**Finding the share of Nb replaced by W that gives NbC (rock salt) a chosen density**

Here the task is to find the share of Nb replaced by W that brings the density of NbC (rock salt) to 13.56 g/cm³, with a tolerance of 0.40 g/cm³. The runs are done with PBEsol in VASP. For this question I work with the settings 0, 25, 50, 75 and 100 % only, because those are the ones at which a run can be done.

To start, I take 25 % and get 9.82 g/cm³. So far the result is too low, but one point alone does not show the direction. At 50 % I obtain 11.78 g/cm³.

If the value changed linearly, the target would be reached at about 73 %. The closest available setting is 75 %. It gives 13.79 g/cm³. That meets the target 13.56 g/cm³ within the tolerance, and I stop.